Target shear modulus within a set of crystals with the rock-salt structure

Using MACE-MPA-0 in MACE, we calculate the shear modulus of 8 crystals with the rock-salt structure one by one until one reaches 220.54 GPa within 5.00 GPa. The mean nearest-neighbour distance of each candidate is known from earlier calculations:

\begin{tabular}{lr}
\hline
candidate & mean nearest-neighbour distance (Å) \\
\hline
TiO & 2.130 \\
LaS & 2.939 \\
LaN & 2.650 \\
RbF & 2.860 \\
EuO & 2.542 \\
AlN & 2.023 \\
BaO & 2.795 \\
ScN & 2.258 \\
\hline
\end{tabular}

For crystals with the rock-salt structure, earlier results link a larger mean nearest-neighbour distance mostly to a lower shear modulus. The next candidate is chosen accordingly.

TiO comes first and gives 70.86 GPa.

Too low. We move to a smaller mean nearest-neighbour distance and take AlN (2.023 Å), which gives 222.42 GPa.

The target of 220.54 GPa is met, and the search ends with this crystal.